Out of 10 silver-doped crystals, I want one whose substitution energy comes to 1.73 eV within 0.20 eV. The calculations use PBEsol in the unnamed plane-wave code, and I do them for one candidate at a time. The candidates and their distances to the site's neighbours, taken from earlier calculations, are listed below.

| candidate | crystal structure | defect | mean distance to neighbours (Å) |
|---|---|---|---|
| FeCoNiPt | Pmmm | Ag-doped, cell of 32 atoms | 2.6525 |
| CdGeAs2 | I-42d | Ag-doped, cell of 40 atoms | 2.5302 |
| MgZn7O8 | Amm2 | Ag-doped, cell of 32 atoms | 2.1921 |
| Zn2HgTe2Se | Cm | Ag-doped, +4.5% biaxial strain in the (10-10) plane, cell of 24 atoms | 2.6669 |
| Ni3Cu3Sn2 | Pmm2 | Ag-doped, cell of 32 atoms | 2.7174 |
| BiFeO3 | R3c | Ag-doped, cell of 30 atoms | 2.4946 |
| GaN | zinc blende | Ag-doped, cell of 32 atoms | 2.1586 |
| In2Si2O7 | C2/m | Ag-doped, cell of 33 atoms | 2.1896 |
| Y3Pt4 | R-3 | Ag-doped, cell of 28 atoms | 2.8985 |
| TiReSi | P-62m | Ag-doped, cell of 27 atoms | 2.4889 |

Earlier results for silver-doped crystals show that those with a larger distance to the site's neighbours mostly have a lower substitution energy. This relation guides the choice among the candidates.

For Ag-doped Zn2HgTe2Se, the first candidate, I get 0.67 eV.

Since the result is below the target, I picked a crystal with a smaller distance to the site's neighbours: Ag-doped CdGeAs2, at 2.5302 Å. It gives 0.85 eV.

That is too low, so the next candidate should have a smaller distance to the site's neighbours. I chose Ag-doped TiReSi, whose distance to the site's neighbours is 2.4889 Å. It gives 1.77 eV.

This crystal meets the criterion, so I stopped after three runs.